At which pressure does the elastic constant C12 of Si (diamond) reach 94.0 GPa, within 2.0 GPa? I answered this with PBEsol calculations in Quantum ESPRESSO. Runs are possible at 0, 2, 4, 6 and 8 GPa and at no other settings.

Starting at 0 GPa, I get 62.4 GPa. The next run uses 4 GPa and gives 79.0 GPa. I chose it because the first run, made at the extreme setting, gave a result that was too low, so only settings on one side were left.

From a linear estimate over the last two runs, the target should be near 7.6 GPa. The nearest setting I can use is 8 GPa: 95.1 GPa. That is close enough to 94.0 GPa, so I ended the search here.